Runs with MEAM in LAMMPS are used to find the pressure that brings the lattice parameter b of Mn3Co2Ni7 (Pmmm) to 3.5196 Å, within 0.0030 Å. The choice is limited to 0, 4, 8 and 12 GPa, since runs are possible only there.

A first run at 4 GPa yields 3.5432 Å. 12 GPa comes next and gives 3.5004 Å. It was chosen because the value so far is too high and pressure usually shortens the lattice parameters.

Through the last two results, a straight line meets the target at about 8.4 GPa, so the next run is at 8 GPa. It gives 3.5208 Å. That is close enough to 3.5196 Å. The search needed three runs in all.